Among 10 crystals of space group Pm, I am looking for one with an estimated Vickers hardness of 3.4 GPa, within 0.2 GPa. I calculate the estimated Vickers hardness one candidate at a time with PET-OMAD-S in UPET. Earlier calculations already provide the formation energy of each candidate. I list these values here.

```
candidate    formation energy (eV/atom)
In2AsP                          -0.1956
Al3GaSb2AsP                     -0.2599
Al4AsP3                         -0.2586
AlIn5Sb4As2                     -0.1144
AlIn3N4                         -0.3386
Ga4SbAsP2                       -0.2672
Ga5InSb2As4                     -0.2000
Ga3In5Sb5P3                     -0.1002
Ga5InAs4P2                      -0.3017
Al2GaBP2N2                      -0.5854
```

To choose the next candidate, I relied on earlier results for crystals of space group Pm: in these, a higher formation energy mostly comes with a lower estimated Vickers hardness.

I started with Al2GaBP2N2. Its estimated Vickers hardness comes out as 11.1 GPa. Since the result is too high, I moved to In2AsP, whose formation energy is higher at -0.1956 eV/atom. The result is 4.2 GPa. From a linear estimate over the last two runs, the formation energy should be about -0.1504 eV/atom. The closest remaining candidate is AlIn5Sb4As2 at -0.1144 eV/atom, which gives 3.3 GPa. This crystal meets the target of 3.4 GPa, and I stopped the search here.